Search over pressure for a target mean nearest-neighbour distance of GaN (zinc blende)

Calculations with SevenNet-0 in SevenNet were used to find the pressure giving GaN (zinc blende) a mean nearest-neighbour distance of 1.942 Å, within 0.001 Å. Only the settings 0, 2, 4, 6 and 8 GPa were available for the runs.

At 0 GPa, the first run gave 1.968 Å. The result up to this point was too high, and pressure usually brings the atoms closer together. The search therefore went on with 4 GPa, which gave 1.955 Å. The last two runs, joined by a straight line, met the target near 8.0 GPa. The next run used 8 GPa, as near as was available, and gave 1.942 Å. That met the target of 1.942 Å within the tolerance, so the search stopped.

A record of all runs, in the order in which they were performed, is given below.

| pressure (GPa) | mean nearest-neighbour distance (Å) |
|---|---|
| 0 | 1.968 |
| 4 | 1.955 |
| 8 | 1.942 |